The question is this. At which biaxial strain in the (001) plane does the minimum direct gap of NaMgAs (P4/nmm) reach 1.15 eV, within 0.01 eV? We answer it with calculations using PBE+D3(BJ) in SIESTA. Only a fixed set of settings can be run: -2.4, -1.2, 0, +1.2 and +2.4 %.

Our first run is at -2.4 %. It yields 1.21 eV. The first setting tried was the outermost one available. The value it produced was too high. Only one direction is left open. The next run uses -1.2 % and returns 1.18 eV. Drawing a straight line through the last two results, we expect the target near 0.0 %. We run at 0 %, the closest setting available, and obtain 1.15 eV. That value is near enough to the target, so we stop after three runs.